At what pressure does Co2PI (P-6m2) reach a density of states near the Fermi level of 0.824 states/eV per atom, to within 0.007 states/eV per atom? I run PBEsol calculations in GPAW to answer that. The structures come from an earlier relaxation with PBE, not with the method used here. Keep in mind that the setup allows 0, 5, 10 and 15 GPa and nothing else.

At 5 GPa, the first run comes out at 0.754 states/eV per atom.

The value lies below the target. To find the direction, I add a run at 15 GPa, which gives 0.681 states/eV per atom.

That moves away from the target, so I turn around and run 0 GPa. It gives 0.821 states/eV per atom.

That is within the tolerance, and the search stops here.